This search covers 13 crystals of four elements. The target is a maximum zone-centre phonon frequency without LO shift of 539 cm⁻¹, within 20 cm⁻¹. We run MACE-MPA-0 in MACE for one candidate at a time.

For each candidate, the mean nearest-neighbour distance is known from earlier work. Here are the values.

```
candidate            mean nearest-neighbour distance (Å)
Zr3Ta2CrC6 (P3m1)                                 2.2387
Ba3HfSn2O9 (P4/mmm)                               2.2641
La2GaRuO6 (P4/mmm)                                2.1136
Pd3Rh3Bi5Sb (Cm)                                  2.7671
BaCaGe2O6 (P4/mmm)                                2.0781
Zr2HfTa3N6 (Pmm2)                                 2.2263
Ba4Zr5SnO15 (Cmmm)                                2.2910
ZrSiGe2S8 (Immm)                                  2.3480
YPbPSe (P4/mmm)                                   2.9646
RbLaPb2O6 (P4/mmm)                                2.3128
Zr2HfTiSe8 (C222)                                 2.6052
Ni4CuAuSn2 (R-3m)                                 2.5655
Ta2VMoC2 (P3m1)                                   2.1311
```

Among crystals of four elements, the maximum zone-centre phonon frequency without LO shift is mostly lower where the mean nearest-neighbour distance is larger. This is known from earlier results. We choose candidates with it in mind. For Pd3Rh3Bi5Sb, the first candidate, the maximum zone-centre phonon frequency without LO shift is 157 cm⁻¹. The result is too low. Next comes a crystal with a smaller mean nearest-neighbour distance. We take RbLaPb2O6 (2.3128 Å) and get 548 cm⁻¹. The search ends here, after two runs. This is the crystal we looked for.